For PdRuSi (P-62m), the share of Ru replaced by Pt is sought at which the mean nearest-neighbour distance equals 2.440 Å within 0.002 Å. The search uses PBEsol as implemented in GPAW. Runs may be carried out at 0, 33.3, 66.7 and 100 %, and at no other settings.

The first run, at 0 %, gives 2.406 Å. The first run was made at one end of the range of settings, and its value came out too low. Only settings on one side of it therefore remain, so 66.7 % was run next, giving 2.414 Å. Continuing in the same direction, since the last step did not go far enough, a run at 100 % gives 2.440 Å. The result is within tolerance, which concludes the search.

The runs described above are listed in the table below in the order in which they were carried out.

```
share replaced (%)	mean nearest-neighbour distance (Å)
0	2.406
66.7	2.414
100	2.440
```